# Screening crystals that contain selenium by minimum direct gap

Among 14 crystals that contain selenium, we seek one with a minimum direct gap of 0.255 eV within 0.040 eV. The calculations use rev-vdW-DF2 as implemented in VASP 6.6.1, one candidate at a time. For each candidate, the volume per atom is known from previous calculations. These values are shown below.

| candidate | structure | volume per atom (Å³) |
|---|---|---|
| W4Se7S | Cm | 20.340 |
| Pb4SeS3 | Imm2 | 26.666 |
| BiSb3Te2Se4 | Cm | 29.362 |
| Zr2HfSe3S3 | P3m1 | 23.632 |
| GeSnSe2 | Pm | 25.514 |
| Mg2Al2Se5 | P-3m1 | 23.393 |
| Pb2SeS | R-3m | 27.891 |
| Zr3Hf2Se3S7 | P3m1 | 23.045 |
| In6TeSe2S3 | Cm | 29.371 |
| HgSe | Pnma | 27.175 |
| Ca2MgSe3 | Immm | 24.114 |
| Sn6SeS5 | Amm2 | 24.613 |
| PtSnSe3S | C2/m | 22.797 |
| AlInTeSe | P3m1 | 30.475 |

In earlier results for crystals that contain selenium, a larger volume per atom usually accompanies a smaller minimum direct gap. Candidates are chosen with this in mind. We compute GeSnSe2 first and obtain 0.615 eV. Since the value is above the target, we try Pb2SeS, with a larger volume per atom of 27.891 Å³. This gives 0.366 eV. We draw a straight line through the last two results. It places the target near a volume per atom of 28.951 Å³. The nearest remaining candidate, BiSb3Te2Se4 at 29.362 Å³, gives 0.251 eV. With this result inside the tolerance, the search identifies this crystal and stops.